A search among crystals that contain niobium for a crystal with a given formation energy

The formation energy of 16 crystals that contain niobium is to be calculated with PET-OMAD-S in UPET 0.3.1, one candidate at a time, until one meets -0.90 eV/atom within 0.07 eV/atom.

The volume per atom of each candidate is known from earlier calculations and is listed in the following table.

```
candidate	structure	volume per atom (Å³)
ZrHfTi2Nb2N6	C2	10.5
HfNb3C4	Pm-3m	11.3
Hf3NbN4	Cmmm	11.2
Ta2Nb	CdI2 type	17.6
Nb2AlC	P6_3/mmc	14.3
NbVN2	P-6	9.6
Ta2NbAl2W3	C2	16.1
Ta2NbSi3C6	P3m1	12.2
Ti2TaNbRu4	P4/mmm	14.8
TiNb3N4	Pm-3m	10.3
NbAl6W	Cmmm	15.2
TaNbC2	Cm	11.0
Nb3Pt	Pm-3n	16.9
ZrNbSi2	Pmc2_1	16.1
TaNb4VN6	Amm2	10.1
HfNbC2	P4/nmm	11.6
```

Since earlier results for crystals that contain niobium show a larger volume per atom mostly accompanying a higher formation energy, the search among them relied on this tendency.

Starting with Ti2TaNbRu4, the calculated formation energy is -0.49 eV/atom. This is too high, so a crystal with a smaller volume per atom comes next: Ta2NbSi3C6, whose volume per atom is 12.2 Å³. It gives 0.04 eV/atom. With Ta2NbSi3C6, the result moves away from the target despite the rule of thumb, so the volume per atom is not the only factor. The search goes on. To bring the result down, we choose a crystal with a smaller volume per atom, NbVN2 at 9.6 Å³, which gives -1.32 eV/atom. This is too low, so a crystal with a larger volume per atom comes next: HfNbC2, whose volume per atom is 11.6 Å³. It gives -0.84 eV/atom. The search thus ends with this crystal as the one that was sought.